Screening crystals of space group C2/m by density

Among 9 crystals of space group C2/m, the task is to find one with a density of 4.81 g/cm³, within 0.40 g/cm³. Candidates were run with PBEsol in CP2K, one by one.

The table below gives the mean atomic mass of each candidate, which is known beforehand.

| candidate | mean atomic mass (u) |
|---|---|
| SrTl2PbI6 | 146 |
| Hf4CuAu | 162 |
| InAg | 111 |
| W6C5 | 106 |
| Si3C | 24 |
| LaFe2Ir2As12 | 90 |
| Sc3In2N5 | 43 |
| Y2Ge2O7 | 40 |
| LuGaO3 | 59 |

The choice is guided by earlier results for crystals of space group C2/m. In these, crystals with a higher mean atomic mass mostly also have a higher density.

1. First in line is Sc3In2N5. Its density is 6.08 g/cm³.
2. The result lies above the target. We therefore moved to a lower mean atomic mass and tried Si3C (24 u), which gives 2.59 g/cm³.
3. A linear estimate from the last two results points to a mean atomic mass near 36 u. The closest remaining candidate is Y2Ge2O7, at 40 u, which yields 4.63 g/cm³.

That settles it. This crystal is the one looked for, after three runs in total.